The search covers 14 crystals that contain antimony, and ends when a candidate with a density of 6.9 g/cm³, within 0.1 g/cm³, is found. Each WC calculation is done in SIESTA.

The mean atomic mass of each candidate is already known and is listed below.

| candidate | mean atomic mass (u) |
|---|---|
| Ga5InSb3As2P (Cm) | 84.13 |
| SnSb (P4/mmm) | 120.23 |
| Mg3Sb2P4 (P-43m) | 48.93 |
| Ga5InSb3As3 (P3m1) | 87.79 |
| NiCuSb2 (P-3m1) | 91.44 |
| Sn2Sb2Se5 (Cm) | 97.31 |
| AlGa2SbAs2 (P3m1) | 73.01 |
| GeSb2Te2Se2 (I-4m2) | 104.18 |
| Ga2SbP (P3m1) | 73.05 |
| InAlSb2 (I-42d) | 96.33 |
| In3SbP2 (I-4m2) | 88.03 |
| Al4SbAs2P (P-42m) | 51.31 |
| GaIn3Sb4 (P-43m) | 112.65 |
| GaIn5Sb2As3P (Cm) | 95.26 |

Earlier results for crystals that contain antimony show that those with a higher mean atomic mass mostly have a higher density, which guides the choice of candidate.

The first calculation, for Sn2Sb2Se5, gives a density of 5.7 g/cm³. As the result is too low, the search moves to a higher mean atomic mass, choosing SnSb (120.23 u). This gives 6.9 g/cm³. This is the crystal that matches 6.9 g/cm³, so the search finishes here.